Calculations with PBE in VASP 6.6.1 are used to find the pressure at which the density of CuO2 (Fd-3m) equals 4.98 g/cm³ within 0.02 g/cm³. Runs are restricted to 0, 2, 4 and 8 GPa, and the search is confined to these settings.

Starting at 0 GPa, the result is 4.48 g/cm³. It is known that pressure raises the density. Because the current value is too low, the next run used 4 GPa and obtained 4.74 g/cm³. Drawing a straight line through the last two results puts the target near 7.7 GPa. The run at 8 GPa, the nearest setting, gives 4.97 g/cm³. This is within the tolerance. The search is complete after three runs.